A maximum atomic spin moment of 3.087 μB, within 0.007 μB, was sought for MnFeNiPt (Pmmm) by varying the biaxial strain in the (001) plane. All runs were performed with PBEsol in VASP 6.6.1. Runs are restricted to the settings -2.4, -1.6, -0.8 and 0 %.

A first run was made at 0 % and gave 3.099 μB. With the first run placed at the end of the range and its value found to be too high, the settings on one side were excluded. The calculation at −1.6 % followed and gave 3.033 μB.

With the target enclosed by the runs at −1.6 % and 0 %, the setting −0.8 % was chosen in between. It yielded 3.066 μB. The search ended without a suitable setting. The target of 3.087 μB lies between the results for the neighbouring settings −0.8 % and 0 %, but neither is within the tolerance. The closer of the two is 0 %, with 3.099 μB, and a straight line between the two results reaches the target at about −0.29 %.

In the following table, each run is listed in the order of its execution.

| strain (%) | max. spin moment of an atom (μB) |
|---|---|
| 0 | 3.099 |
| −1.6 | 3.033 |
| −0.8 | 3.066 |